Which of 10 crystals that contain calcium has a volume per atom of 12.53 Å³, within a tolerance of 0.70 Å³? To answer this, the volume per atom of individual candidates is calculated in turn with MACE-MPA-0 in MACE.

Each candidate is listed below together with its mean atomic mass, which is already known.

```
candidate             mean atomic mass (u)
CaAuAs (P6_3/mmc)                    104.0
CaC2 (I4/mmm)                         21.4
Ca3Au (Pnma)                          79.3
BaCaCu2Se4 (P4/mmm)                   77.5
Ca5MgSe6 (Cm)                         58.2
NaCa2Sb3O10 (P4/mmm)                  39.3
CaLiPb2 (F-43m)                      115.4
CaMgRh4O8 (F-43m)                     43.1
CaOsS3 (I4/mcm)                       65.3
BaCaRuO4 (I4mm)                       48.9
```

The choice of candidates draws on earlier results for crystals that contain calcium, which indicate that a higher mean atomic mass mostly goes together with a larger volume per atom.

The search begins with CaAuAs, for which the calculation gives 22.72 Å³. To lower the result, a candidate with a lower mean atomic mass is selected, namely CaOsS3 (65.3 u). It yields 18.98 Å³. Since the result exceeds the target, the next candidate is chosen with a lower mean atomic mass. This is CaMgRh4O8, with a mean atomic mass of 43.1 u, and its calculation yields 12.27 Å³. With this result, the crystal sought has been found, the target of 12.53 Å³ having been met after three runs.